Finding the pressure that gives HfWMo2N4 (P2/m) the wanted mean nearest-neighbour distance

At what pressure does the mean nearest-neighbour distance of HfWMo2N4 (P2/m) come to 2.1984 Å, within 0.0008 Å? This is settled by calculations with SIESTA 5.4.2 using revPBE. Because runs can be performed only at 0, 2, 4, 6 and 8 GPa, the discussion that follows is confined to these settings.

Starting at 0 GPa, one obtains 2.2066 Å. The result so far was too high, and since pressure usually brings the atoms closer together, the next run used 4 GPa, which gave 2.1983 Å. Since this meets the target of 2.1984 Å within the tolerance, the search ended here, having required two runs in all.